The aim was to find the number of layers at which the band gap of In2SeS (R3m) reached 0.71 eV, within 0.05 eV. This was determined by calculations with PBE+D3(BJ) in Quantum ESPRESSO. At no setting other than 1, 2, 3 and 4 layers was a run possible.

At 1 layer, the starting point, the result was 1.71 eV. At the outermost setting, the first run had returned a value above the target. The search continued on the one remaining side with 2 layers, which gave 1.15 eV.

The direction was right but the step too short, and a run further on, at 3 layers, followed, giving 0.88 eV. Since the previous step had not gone far enough, the next run went on to 4 layers. It gave 0.71 eV. With this value inside the tolerance, the search was complete after four runs.